Search for Ti2AlC (P6_3/mmc): at what strain along [1-100] under uniaxial stress is the density equal to 4.116 g/cm³, within 0.004 g/cm³? Each run is an r2SCAN calculation in the unnamed plane-wave code. Runs are available only at -3, -2, -1 and 0 %.

Run 1 at -2 % gives 4.091 g/cm³. The value is too low, and stretching a crystal usually lowers its density. So -3 % comes next. It gives 4.118 g/cm³.

This meets the target of 4.116 g/cm³. No further runs. An interpolation between the runs puts exactly 4.116 g/cm³ at about -2.93 %.